The aim is to find which of 13 crystals that contain germanium has a shear modulus of 37.2 GPa, to within 2.0 GPa. The shear modulus is calculated for one candidate at a time with PET-OMAD-S in UPET. For reference, the table below lists the volume per atom of every candidate from previous calculations.

```
candidate    structure  volume per atom (Å³)
Pt2Ir2Si3Ge         Pm                  14.8
CaAgGe           P-62m                  20.7
Zr3Si5Ge4C4         Pm                  14.8
Zr2SiGe         P2_1/m                  17.8
Ge4TeS3           R-3m                  20.6
Ta3SiGe5            C2                  15.6
Ge4C              C2/m                  17.8
Ge4TeSe2S         C2/m                  21.9
Si4GeC          C222_1                  16.3
Zn2WGeO6            R3                  11.9
SrCuPdGe2        I-4m2                  18.7
Si2Ge3Sn         I-4m2                  23.4
GeSnBi2Te5          P1                  32.3
```

Among crystals that contain germanium, a larger volume per atom has mostly gone with a lower shear modulus in earlier results. The search uses this to pick the next candidate. The first calculation, for Si4GeC, gives a shear modulus of 72.0 GPa. As the result is too high, the search moves to a larger volume per atom, choosing Si2Ge3Sn (23.4 Å³). This gives 31.6 GPa. A straight line through the last two results puts the target at a volume per atom of about 22.4 Å³. Of the candidates left, Ge4TeSe2S comes nearest (21.9 Å³), and it gives 33.1 GPa. Since this lies below the target, the next candidate is CaAgGe, with a smaller volume per atom of 20.7 Å³. It gives 27.6 GPa. For CaAgGe the result moves away from the target, which shows that the volume per atom does not decide everything. As the result is too low, the search moves to a smaller volume per atom, choosing SrCuPdGe2 (18.7 Å³). This gives 36.4 GPa. With this result the crystal sought has been found, and the search ends.